We want the volume per atom of Ru (hcp) to come to 14.2 Å³, give or take 0.1 Å³, by changing the biaxial strain in the (0001) plane. Each run is a calculation with EAM in LAMMPS. Only the following settings are available for runs: -1, 0, +1 and +2 %.

The run at 0 % comes first and gives 13.6 Å³.
At this stage the value is too low. Physics helps with the next step: stretching a crystal usually gives it more volume. We therefore choose +2 %, which gives 14.2 Å³.
This meets the target: at +2 % the value is 14.2 Å³, after two runs.